# In search of the right pressure: the lattice parameter c of Zr3HfO8 (P4/mmm)

Using PBEsol in VASP, I looked for the pressure at which the lattice parameter c of Zr3HfO8 (P4/mmm) equals 10.05 Å to within 0.01 Å. I could only run the calculations at 0, 2.5, 5 and 7.5 GPa, so the answer has to come from those settings.

My first run, at 0 GPa, gives 10.11 Å. So far the value was too high. It is well established that pressure usually shortens the lattice parameters, so the next setting to try was 5 GPa, and it gave 10.05 Å. That is close enough to the target of 10.05 Å, so the search ends after two runs.